Which of 15 crystals of space group P2_13 has a lattice parameter a of 6.512 Å, within 0.080 Å? The search answers this by calculating one candidate at a time with LAK in VASP 6.6.1.

The candidates and their known mean atomic mass are listed below.

\begin{tabular}{lr}
\hline
candidate & mean atomic mass (u) \\
\hline
GaPt & 132.40 \\
RuSi & 64.58 \\
IrSbS & 115.35 \\
CoSi & 43.51 \\
MoGe & 84.29 \\
IrSbSe & 130.98 \\
RuGe & 86.85 \\
VGe & 61.79 \\
TaGe & 126.79 \\
IrSbTe & 147.19 \\
IrSi & 110.15 \\
FeSi & 41.97 \\
AlPt & 111.03 \\
NbGe & 82.77 \\
OsSi & 109.16 \\
\hline
\end{tabular}

The choice of candidates is guided by earlier results. For crystals of space group P2_13, those with a higher mean atomic mass mostly have a larger lattice parameter a. Candidate 1 is MoGe, with a lattice parameter a of 5.023 Å. This is below the target. The next crystal is IrSbTe, whose mean atomic mass of 147.19 u is higher. It gives 6.535 Å. The tolerance is met. The search ends after two runs.